The target for ZrSi3GeSnN8 (R3m) is a density of 5.473 g/cm³, within 0.008 g/cm³. The setting to find is the strain along [0001] under uniaxial stress, and PBEsol calculations in VASP 6.6.1 are used for it. The choice is limited to -1.2, 0, +1.2 and +2.4 %. Settings in between can't be run.

The first run, at 0 %, gives 5.529 g/cm³. So far the result is too high. We know that stretching a crystal usually lowers its density. That points to +1.2 %, which gives 5.489 g/cm³. That was the right way, though not far enough. A run further on, at +2.4 %, gives 5.448 g/cm³. No available setting hits 5.473 g/cm³. It lies between the results of the neighbouring settings +1.2 % and +2.4 %, and both miss the tolerance. Closest is +1.2 % at 5.489 g/cm³. By linear interpolation, the target would be reached at about +1.7 %.